For MgGeO3 (Pnma), the density should come to 5.233 g/cm³, within 0.005 g/cm³. Calculations with PBEsol in VASP determine the biaxial strain in the (001) plane needed. Calculations are available only at the following settings: -0.5, 0, +0.5 and +1 %.

Starting at 0 %, the run gives 5.202 g/cm³. The value so far is too low. Since stretching a crystal usually lowers its density, the next run moves to -0.5 %, which gives 5.236 g/cm³.

The search is complete, since the result now meets the target of 5.233 g/cm³ within the tolerance. It used two runs. The runs, interpolated, give about -0.456 % as the setting for exactly 5.233 g/cm³.